**Screening crystals of space group Cm for a target transverse speed of sound**

This search goes through 10 crystals of space group Cm one at a time, calculating the transverse speed of sound with PET-OMat-S in UPET, until one reaches 1.925 km/s within 0.090 km/s. Earlier calculations give the following values of volume per atom for the candidates.

```
candidate      volume per atom (Å³)
ScAl2Ga3N6                   11.826
HfCrAs4                      17.842
Al4Co3                       13.045
MgCd5Te5Se                   34.816
Co4Ni2Ru                     11.327
In8CdHgSb8Se2                35.479
TaNb2Co3                     14.417
Al4AsP3                      21.502
Al2Ga4As3P3                  22.247
SiGe3Pb2                     29.284
```

Among crystals of space group Cm, a larger volume per atom has mostly gone with a lower transverse speed of sound in earlier results. The search uses this as a guide. We begin with Al4Co3. Its transverse speed of sound is calculated as 3.566 km/s. Since that is too high, SiGe3Pb2 is run next for its larger volume per atom (29.284 Å³). It gives 1.923 km/s. This is the crystal we were looking for, so the search stops here.